Finding the biaxial strain in the (001) plane that gives ZrHfO4 (P-4m2) a set volume per atom

Goal: a volume per atom of 11.198 Å³ ± 0.030 Å³ for ZrHfO4 (P-4m2), by varying the biaxial strain in the (001) plane. Calculations: PET-OMAD-S, UPET 0.3.1. The calculations can be run at -1.2, 0, +1.2 and +2.4 % and at no other setting.

At 0 %: 10.977 Å³. So far the value is too low, and stretching a crystal usually gives it more volume. This points to +2.4 %, giving 11.400 Å³.

A linear estimate puts the target at about +1.3 %, so +1.2 % is next and gives 11.187 Å³. The result is close enough to 11.198 Å³, so the search is complete after three runs.